At which strain along [110] under uniaxial stress does the uniaxial stress of HfTiPb2O6 (Fm-3m) come to 1.46 GPa, within 0.40 GPa? I answered this with calculations using PBEsol in GPAW. Only -2.4, -1.2, +1.2 and +2.4 % can be used as settings.

At -1.2 %, the first calculation yields -1.95 GPa. The value so far is too low. Since more stretching needs more tensile stress, I moved to +2.4 %, which gave 3.71 GPa. Drawing a straight line through the two most recent results puts the target at roughly +1.0 %. The nearest setting I can use is +1.2 %. It gives 1.52 GPa. This falls within the tolerance, which ends the search after three runs.

The table below lists all runs described above, in the order in which I carried them out.

```
strain (%)  uniaxial stress (GPa)
-1.2                        -1.95
2.4                          3.71
1.2                          1.52
```